Searching chlorine-doped crystals for a chosen substitution energy

We look for a crystal among 11 chlorine-doped crystals with a substitution energy of 4.1 eV, to within 0.2 eV. Each candidate is calculated separately, using MACE-MPA-0 in MACE.

For each candidate, the distance to the site's neighbours is already available from earlier calculations. The values are as follows.

```
candidate,crystal structure,defect,mean distance to neighbours (Å)
Mg2ZnCd2S5,Imm2,"Cl-doped, cell of 30 atoms",2.7458
Zn3Se2S,P3m1,"Cl-doped, cell of 24 atoms",2.6057
Cd3Hg3Se4S2,P3m1,"Cl-doped, cell of 36 atoms",3.0106
Cu7AgO4,P2/m,"Cl-doped, cell of 24 atoms",2.5045
Nb2SnC,P6_3/mmc,"Cl-doped, cell of 32 atoms",2.4557
Ta2O5,Cmmm,"Cl-doped, cell of 28 atoms",2.4580
CuO,wurtzite,"Cl-doped, cell of 36 atoms",2.3939
ZnCd5Se3S3,P3m1,"Cl-doped, cell of 36 atoms",2.8500
TiN,rock salt,"Cl-doped, cell of 32 atoms",2.3430
ZrHf5N6,P2/m,"Cl-doped, cell of 24 atoms",2.4742
NaTlO2,R-3m,"Cl-doped, cell of 28 atoms",2.7004
```

Among chlorine-doped crystals, a larger distance to the site's neighbours has mostly gone with a lower substitution energy in earlier results, and the search uses this to choose the next candidate. Our first calculation, for Cl-doped Nb2SnC, gives a substitution energy of 2.9 eV. That is too low, so the next candidate has a smaller distance to the site's neighbours: Cl-doped TiN, with 2.3430 Å. It gives 4.0 eV. This crystal therefore meets the target of 4.1 eV, and the search is complete after two runs.